We searched 12 films that contain gallium for an ionisation energy of 5.736 eV (within 0.080 eV). The ionisation energy of each candidate was computed in turn with HSE06@PBE in GPAW. We used structures that had previously been relaxed with r2SCAN. For reference, the table below lists the band gap of each candidate, taken from earlier calculations.

```
candidate         crystal structure    film  band gap (eV)
AlGaS3(001)                    C2/m  13.5 Å          2.649
Ga5As4P(100)                   Imm2   6.0 Å          0.885
Ga2InAsP2(010)                   Cm   6.0 Å          1.131
Al2GaSb2As(100)                Imm2  10.7 Å          1.297
Ga3Sb2P(100)                   Imm2   8.3 Å          1.421
AlGa3P2N2(010)                   Cm   7.0 Å          2.623
Li3Al2GaO6(010)                C2/m   8.5 Å          5.121
Ga5P4N(100)                    Imm2   7.4 Å          2.346
GaInP2(11-20)                  P3m1   6.0 Å          1.775
AlGa2AsP2(11-20)               P3m1   5.9 Å          1.121
AlGa4As5(11-20)                 R3m   4.0 Å          2.324
AlGa3As3P(010)                   Cm   6.0 Å          0.936
```

In earlier results for films that contain gallium, candidates with a larger band gap mostly also had a higher ionisation energy, so we let the band gap steer the search.

1. For Ga5As4P(100), the first candidate, we obtain 5.482 eV.
2. Since the value is too low, the next candidate should have a larger band gap. We chose Al2GaSb2As(100), with 1.297 eV, and found 5.242 eV.
3. Al2GaSb2As(100) does not follow the rule of thumb: its result lies further from the target, so the band gap is not the whole story. The search continues. To bring the result up, we pick a crystal with a larger band gap, namely AlGa4As5(11-20) (2.324 eV), and obtain 5.704 eV.

The result falls within the tolerance, so this is the crystal the search was after.